## What biaxial strain in the (001) plane gives Ba2HfS4 (I4/mmm) the minimum direct gap we are after

At what biaxial strain in the (001) plane does the minimum direct gap of Ba2HfS4 (I4/mmm) reach 2.08 eV, to within 0.01 eV? Calculations with HISS+SOC in the unnamed plane-wave code answer the question. Before any of these values were calculated, the structures were relaxed using r2SCAN. Only certain settings are open to the calculations here, namely -2.25, -1.5, -0.75 and 0 %.

We begin at 0 %, which yields 2.15 eV. The search began at an extreme setting, and the result came out too high. That leaves settings on one side only. Trying −0.75 % next gives 2.12 eV. On a straight line through the last two points, the target falls at about −1.75 %. The closest setting we can use is −1.5 %, and it yields 2.09 eV. Close enough to the target of 2.08 eV, that result ends the search.